The band gap of crystals that contain chlorine: a screening for a target value

We seek a crystal with a band gap of 5.75 eV, within 0.20 eV, among 15 crystals that contain chlorine. Each candidate is calculated in turn with r2SCAN, using the unnamed plane-wave code.

The mean atomic mass of each candidate needs no new calculation. It is given in the table below.

| candidate | structure | mean atomic mass (u) |
|---|---|---|
| Rb3Mo2Cl9 | P6_3/mmc | 55 |
| Hg3S2Cl2 | I2_13 | 105 |
| TlCl | rock salt | 120 |
| AgCl | Cmcm | 72 |
| In2BrCl | Amm2 | 86 |
| Cd2AgCCl | P4/mmm | 76 |
| Li2BrCl | P3m1 | 32 |
| Cs4GeSnI11Cl | Cm | 120 |
| MgZr2N3Cl | P4/mmm | 41 |
| Na3LiH8Cl4O4 | C2/m | 14 |
| Cs2AgSbCl6 | Fm-3m | 71 |
| K2BrClO6 | R3m | 29 |
| Na6MnCl8 | Fm-3m | 32 |
| LiAgCl2 | Pmn2_1 | 46 |
| Cs3Sr2PbCl9 | P-3m1 | 73 |

In crystals that contain chlorine, the band gap and the mean atomic mass have mostly varied in opposite directions in earlier results. The search relies on this tendency when choosing candidates.

The calculation begins with Rb3Mo2Cl9 and yields 1.47 eV.

The value falls short of the target, so the search moves to a lower mean atomic mass. The next candidate, Na3LiH8Cl4O4, has 14 u. It yields 5.83 eV.

This is the crystal that was looked for. No further candidate needs to be examined.